## Screening crystals of three elements for a target effective hole mass

Aim: among 12 crystals of three elements, find one with an effective hole mass of 0.23 mₑ, within 0.04 mₑ. Candidates are calculated one by one with PBE in FLEUR. The crystal structures were relaxed beforehand with PBEsol.

Known minimum direct gap per candidate, taken from previous calculations:

| candidate | structure | minimum direct gap (eV) |
|---|---|---|
| ScNbO4 | P-4m2 | 2.227 |
| Cd4SeS3 | P-43m | 0.974 |
| Al3AsP2 | P3m1 | 2.415 |
| TiSiC2 | P3m1 | 1.062 |
| TaAgO3 | cubic perovskite | 2.297 |
| GaBP2 | P-4m2 | 0.713 |
| BaMg2P2 | P-3m1 | 1.795 |
| Sc5GaN6 | C2/m | 1.153 |
| Si3PbC4 | P3m1 | 1.216 |
| MgZnSe2 | P3m1 | 1.694 |
| Sc3Al2N5 | Immm | 1.113 |
| GeSiC2 | P-4m2 | 1.858 |

For crystals of three elements, minimum direct gap and effective hole mass have mostly risen together in earlier results: a larger minimum direct gap, a larger effective hole mass. Candidates are picked accordingly.

First run on TaAgO3: 1.64 mₑ.

A smaller minimum direct gap should lower the result. Candidate GaBP2 (0.713 eV) gives 0.25 mₑ.

That matches the target within tolerance. The search ends with this crystal.